Finding the pressure that gives HfNb3O8 (Immm) a chosen lattice parameter a

The aim here is to find the pressure that gives HfNb3O8 (Immm) a lattice parameter a of 5.9675 Å, within 0.0040 Å. All runs use r2SCAN, in VASP 6.6.1. The calculations cover only the settings 0, 3, 6 and 12 GPa.

Starting at 0 GPa, the value is 6.0558 Å. So far the value is too high. It is known that pressure usually shortens the lattice parameters. The search therefore moves to 3 GPa, which gives 6.0328 Å. A straight line through the last two runs reaches the target at about 11.5 GPa. The nearest setting available is 12 GPa. It gives 5.9695 Å. The result is close enough to the target. The search took three runs.